This page records a search for the pressure that brings the density of Ni3Cu3Sn2 (Pm) to 9.549 g/cm³ (tolerance 0.030 g/cm³), using MACE-MPA-0 as implemented in MACE 0.3.16. The available settings are limited to 0, 2.5, 5 and 10 GPa.

Starting at 0 GPa, the calculation returns 9.239 g/cm³. So far the value is too low. It is known that pressure raises the density. The search therefore continues with 5 GPa, and the result is 9.557 g/cm³.

This value meets the target within the tolerance, and the search is therefore complete. Between the runs, interpolation gives about 4.87 GPa as the setting for precisely 9.549 g/cm³.